This search finds the pressure for which the density of FeSi (P2_13) equals 6.521 g/cm³ within 0.010 g/cm³. Calculations: r2SCAN, VASP 6.6.1. The available settings are 0, 4, 8 and 12 GPa. No other settings can be run.

At 4 GPa, the first run gives 6.627 g/cm³. So far the result is too high. We know that pressure raises the density. This points to 0 GPa, which gives 6.524 g/cm³. The target is met at 0 GPa, with 6.524 g/cm³, after two runs.